# Searching crystals that contain aluminium for a target elastic constant C33

The question here is which of 15 crystals that contain aluminium has an elastic constant C33 of 182 GPa, within 10 GPa. The elastic constant C33 is calculated with PET-MAD-S 1.6 in UPET, one candidate at a time. We already have the volume per atom of every candidate from earlier calculations. These values are:

```
candidate,volume per atom (Å³)
TiNb2AlC2 (P6_3/mmc),13.0
Al4P3N (R3m),17.8
Zr10AlGaSb6 (P-31m),21.3
Al3Ga3Ag2 (P-4m2),16.5
AlInP2 (P-4m2),23.0
ScAl2InN4 (R3m),10.1
Ba5Al9 (R-3m),27.8
AlIn2SbP2 (P-3m1),21.4
Ti3NbAl2N2 (P3m1),13.4
AlGa2AsN2 (P3m1),14.1
AlGa4InSb6 (P3m1),30.0
AlP (wurtzite),20.6
AlGa4As3N2 (R3m),17.6
Ti3Al2W3C4 (P-3m1),12.4
CaAlAs (P3m1),24.3
```

In earlier results for crystals that contain aluminium, the elastic constant C33 was mostly lower when the volume per atom was larger. The next candidate is chosen with this in mind.

1. The first candidate is Al4P3N, whose elastic constant C33 comes out at 223 GPa.
2. The result lies above the target, so the search moves to a larger volume per atom. AlP, at 20.6 Å³, gives 176 GPa.

This is the crystal we were looking for, and the search ends here.